This experiment determines, with r2SCAN in GPAW 26.7.0, the biaxial strain in the (001) plane at which InCuGeSe4 (I-4) has a strain normal to the plane within 0.2 % of 2.4 %. Only the settings -2, -1, +1 and +2 % are available for the calculations.

An initial run at +1 % returns -1.2 %. The current result is too low. It is known that a crystal that is stretched in a plane usually gets thinner across it, so the search moves to -1 %, where the value is 1.2 %. Drawing a straight line through the two latest results puts the target near -2.0 %, so the next run is at -2 %. It gives 2.4 %. With this result inside the tolerance, the search is concluded.